For Sb2Se3 (Pnma), the biaxial strain in the (100) plane is varied until the volume per atom equals 26.640 Å³ within 0.050 Å³. Each run uses PBE+D3(BJ) in VASP. For this search, runs are limited to 0, +1, +2 and +3 %.

The search starts at 0 %, which gives 26.346 Å³. With the result too low, the search turns to the side indicated by physics: stretching a crystal usually gives it more volume. Accordingly, +1 % is run next and returns 26.634 Å³. This meets the target of 26.640 Å³ within the tolerance, and the search is complete after two runs.